The biaxial strain in the (001) plane at which ZrNbP (Pnma) reaches a desired strain normal to the plane

This search asks which biaxial strain in the (001) plane gives ZrNbP (Pnma) a strain normal to the plane of 0.757 %, to within 0.100 %. Each step is a PET-MAD-S 1.6 calculation in UPET 0.3.1. Each candidate setting must come from this list: -2.4, -1.2, +1.2 and +2.4 %.

The first run, at -2.4 %, gives 1.406 %.

So far the result is too high, and physics points the way: a crystal that is stretched in a plane usually gets thinner across it. The search therefore tries +1.2 % and obtains -0.707 %.

Fitting a straight line to the last two runs, we expect the target at about -1.3 %. The run at -1.2 %, the nearest setting, returns 0.692 %.

This one is within the tolerance, and the search finishes.